Problem: find the biaxial strain in the (100) plane for which the calculated minimum direct gap of PtS (P4_2/mmc) lies within 0.02 eV of 0.33 eV. Method: PBEsol, in VASP. Only the following settings are available for runs: 0, +0.5, +1 and +1.5 %.

Starting at 0 %, we find 0.46 eV.

The result at the extreme setting exceeds the target, which leaves settings on a single side. Of these, +1 % is the next to run, and it returns 0.30 eV.

The target is enclosed by the runs at 0 % and +1 %, and the setting +0.5 % lies between them. There we find 0.38 eV.

We are left with two neighbouring settings, +0.5 % and +1 %, whose results bracket the target of 0.33 eV without either falling within the tolerance. The closer result belongs to +1 %: 0.30 eV. A straight line through both results meets the target at about +0.81 %.